For LaSc (P4/mmm), I searched for the biaxial strain in the (001) plane that gives a volume per atom of 26.90 Å³ within 0.04 Å³, using calculations with LDA in VASP. The settings available to me were -2, -1, 0, +1 and +2 %, and no others.

I began with a run at 0 %, which gave 27.31 Å³. The value so far was too high. Since stretching a crystal usually gives it more volume, I moved to −2 %, which gave 26.89 Å³. Since this lies within the tolerance, I took it as the final result and stopped.